My aim was to find a crystal among 8 crystals that contain germanium with an effective hole mass of 1.408 mₑ, allowing a deviation of 0.050 mₑ. Each candidate was calculated separately with PBEsol in FLEUR. The atomic positions and cell shapes come from a relaxation that I had done before with PBE.

From earlier calculations, I already knew the band gap of each candidate. These values are listed here:

| candidate | band gap (eV) |
|---|---|
| GeSnN2 (Ima2) | 0.75 |
| HfGeO4 (Cmmm) | 1.44 |
| SiGe (zinc blende) | 0.51 |
| SiGeSn2O8 (Immm) | 1.06 |
| ZrGeO4 (Cmmm) | 1.22 |
| GePbI4 (C2/m) | 1.04 |
| Sc2GeSe4 (I-4m2) | 0.47 |
| Si5GeC4 (I-4) | 0.81 |

Since earlier results for crystals that contain germanium show that a larger band gap mostly means a larger effective hole mass, I used the band gap to decide where to look next.

I began the search with Si5GeC4 and obtained 0.628 mₑ. Because the result was too low, I looked for a larger band gap and chose ZrGeO4 at 1.22 eV. I got 1.700 mₑ. A linear estimate from the last two results pointed to a band gap of about 1.11 eV. I picked SiGeSn2O8, with 1.06 eV, as the closest remaining crystal and obtained 1.387 mₑ. I took this crystal as the answer, having made three runs.